Biaxial strain in its plane and the minimum direct gap of WTe2 (single layer)

In this example, runs with PBE in Quantum ESPRESSO are made at different settings of biaxial strain in its plane until the minimum direct gap of WTe2 (single layer) lies within 0.02 eV of 0.99 eV. The admissible settings are -1.5, -0.75, 0, +0.75 and +1.5 %, and no values between them are computed.

The search starts at 0 %. The result there is 1.06 eV. This is too high. One run does not show which direction to take, so a second run is made at −0.75 %, giving 1.15 eV. From a linear estimate based on the last two runs, the target should be reached at roughly +0.58 %. The nearest available setting is +0.75 %, so the next run is made there. It gives 0.99 eV. Since this value is within the tolerance, no further run is needed. In total, the search took three runs.